**KAg2PS4 (I-42m): finding the pressure that gives a target minimum direct gap**

To find the pressure at which KAg2PS4 (I-42m) has a minimum direct gap of 1.4 eV, within 0.1 eV, a series of LDA (VWN) calculations was run in FLEUR. Before these calculations, all structures were relaxed with PBEsol. Only the settings 0, 2, 4 and 6 GPa were available for the runs.

A first calculation at 0 GPa returns 1.7 eV.

The opening run sat at one end of the available settings, and the value it produced was too high. The remaining candidates all lie on one side, so 2 GPa comes next. Its result is 1.4 eV.

This meets the target of 1.4 eV within the tolerance, so the search stops after two runs.